# Search over biaxial strain in the (100) plane for a target band gap in BaSrHfTiO6 (Pmmm)

The aim here is to find the biaxial strain in the (100) plane at which the band gap of BaSrHfTiO6 (Pmmm) reaches 2.805 eV within 0.010 eV, using r2SCAN calculations in the unnamed plane-wave code. Runs are available at -2, -1, 0, +1 and +2 % and at no other settings, which means the setting in question can only be one of these.

The first run, at -1 %, gives 2.865 eV. Being too high, this value calls for a second run to settle the direction, made at 0 % and giving 2.811 eV. This lies within the tolerance, so the search ends here after two runs.